Using VASP with PBE+D3(BJ), several runs were made to find the pressure at which SnPbSb2 (R3m) has a lattice parameter a of 4.38 Å, allowing a difference of 0.01 Å. It should be kept in mind that runs are possible only at 0, 1, 2 and 3 GPa.

The search starts at 0 GPa, where the result is 4.44 Å.

The current result is too high. From physics it is known that pressure usually shortens the lattice parameters. Following this, the next run used 2 GPa and gave 4.31 Å.

From the last two runs, a straight line would reach the target near 0.9 GPa. Since the nearest available setting is 1 GPa, the next run uses it and gives 4.38 Å.

With this value inside the tolerance, the search is finished.

All of these runs are collected in the following table, in the order they were carried out.

| pressure (GPa) | a (Å) |
|---|---|
| 0 | 4.44 |
| 2 | 4.31 |
| 1 | 4.38 |